**Which of the crystals of space group I4_1/amd has the wanted minimum direct gap?**

We look for a crystal with a minimum direct gap of 7.50 eV, within 0.10 eV. There are 14 crystals of space group I4_1/amd to choose from. Each candidate is calculated on its own, with r2SCAN in VASP 6.6.1. Earlier calculations provide one more number per candidate, the volume per atom. See the table.

```
candidate  volume per atom (Å³)
LuVS4                    23.172
ZrSiSe4                  24.992
ZrHfO4                   10.813
HfTiSe4                  25.753
LiInS2                   18.900
LuVO4                    12.841
MgZnO2                    9.509
YInN2                    13.732
LuVSe4                   26.807
ZrS2                     24.066
LiAlO2                    7.722
CaCu2O2                  13.113
YVS4                     24.095
LiTlO2                   11.918
```

We use a trend from earlier results. In crystals of space group I4_1/amd, a larger volume per atom usually comes with a smaller minimum direct gap. The search begins with ZrS2, which gives 1.17 eV. This is too low. So we pick a crystal with a smaller volume per atom: LiAlO2, with 7.722 Å³. It gives 7.47 eV. This matches the target of 7.50 eV. The search ends here.